This section determines, by r2SCAN calculations in the unnamed plane-wave code, the pressure that brings the volume per atom of Zr4WSi5 (R-3m) to 18.024 Å³ within 0.040 Å³. Calculations are available only at the following settings: 0, 2, 4 and 6 GPa.

Starting at 0 GPa, the result is 18.795 Å³. The current result is too high, and pressure lowers the volume per atom. The search therefore moves to 2 GPa. Result: 18.515 Å³. A straight line through the last two runs reaches the target at about 5.5 GPa. The nearest available setting is 6 GPa, which gives 18.007 Å³. With this result the target of 18.024 Å³ is reached within the tolerance, and the search stops.